We want a volume per atom of 22.3 Å³ for CaCdPtSn (Amm2), within 0.1 Å³. The setting to change is the biaxial strain in the (010) plane. All runs are PBEsol calculations in VASP 6.6.1. We can only run the calculation at -3, -1.5, 0, +1.5 and +3 %. No other settings are available.

At 0 %, the first run gives 21.9 Å³.

With the value too low, and knowing that stretching a crystal usually gives it more volume, we choose +1.5 %. This run gives 22.3 Å³.

The result lies within the tolerance of the target value. We stop.